Goal: find the strain along [111] under uniaxial stress at which the volume per atom of ZnS (zinc blende) reaches 19.830 Å³, within 0.010 Å³. Calculations with PBE+D3(BJ) in SIESTA. The available settings are -2.4, -1.6, -0.8 and 0 %, and no others can be run.

Run 1: 0 %, result 19.922 Å³.

As stretching a crystal usually gives it more volume, a value that is too high calls for a step toward -0.8 %. That run gives 19.829 Å³.

That meets the target of 19.830 Å³ within tolerance. Search closed after two runs.

Interpolated setting for exactly 19.830 Å³: about -0.791 %.